For 13 crystals that contain barium, the formation energy is calculated successively with PBE in VASP until one is found with a value of -2.9169 eV/atom, within 0.1000 eV/atom. The mean atomic mass of each candidate is already known and is listed in the following table.

| candidate | structure | mean atomic mass (u) |
|---|---|---|
| BaCaCl2F2 | R-3m | 48 |
| BaSc2SnO6 | R3 | 44 |
| BaFe2AsP | I4mm | 71 |
| BaSrTi2O6 | Fm-3m | 42 |
| Ba2TiSnO6 | P4mm | 54 |
| BaSrF4 | Pmn2_1 | 50 |
| BaSnS3 | R3m | 70 |
| BaCuSbF | P4/nmm | 85 |
| BaSr2Sn3O9 | P-3m1 | 54 |
| BaZrAl2O6 | P4/mmm | 38 |
| Ba2Si3C | R32 | 62 |
| BaScInSi2 | Cmmm | 71 |
| BaCoCO2 | P4/mmm | 48 |

Among crystals that contain barium, previous calculations indicate that a higher mean atomic mass generally accompanies a higher formation energy. The search is directed accordingly.

1. For BaCuSbF, the first candidate, the formation energy is found to be -1.7112 eV/atom.
2. Because this value is above the target, the next calculation concerns BaFe2AsP, whose mean atomic mass is lower, at 71 u. It returns -0.6835 eV/atom.
3. For BaFe2AsP, the result moved away from the target in spite of the rule of thumb. Evidently the mean atomic mass is not all that matters, and further candidates are considered. As the result is too high, BaCaCl2F2 is chosen next, its mean atomic mass of 48 u being lower. It produces -2.9294 eV/atom.

This crystal thus satisfies the condition of the search, which ends here.